Among 13 crystals of space group C2/m that contain oxygen, I looked for one with a density of 7.736 g/cm³, within 0.200 g/cm³, calculating one at a time with PET-MAD-S 1.6+D3(BJ) in UPET.

Below is the mean atomic mass of each candidate, which was known beforehand.

```
candidate     mean atomic mass (u)
Cs2NbW2SbO12                    58
ZrHfMo4O16                      41
LiGaSiO4                        24
Al2O3                           20
Hg6Si2O7                        91
Hf3GeO8                         61
AlBiO3                          57
TaNO                            70
AlWO4                           46
Li3Zn2SbO6                      31
ZrTiO4                          34
GeSn3O8                         46
ZrMo2O8                         37
```

For crystals of space group C2/m that contain oxygen, previous results suggest that the mean atomic mass and the density mostly rise together. Candidates with a higher mean atomic mass should therefore have a higher density, and I chose on that basis.

1. I started with ZrTiO4, which gave 4.413 g/cm³.
2. The value was below the target. Going to a higher mean atomic mass meant TaNO, at 70 u, which gave 8.756 g/cm³.
3. A linear estimate from the last two results gives a mean atomic mass of about 62 u. The nearest candidate still left was Hf3GeO8 (61 u), which gave 8.775 g/cm³.
4. The result for Hf3GeO8 moved away from the target, against the rule of thumb, so the mean atomic mass is clearly not all that counts. With the result too high, AlWO4 came next because of its lower mean atomic mass (46 u). It gave 7.727 g/cm³.

That puts it within the tolerance, so I stopped the search with this crystal.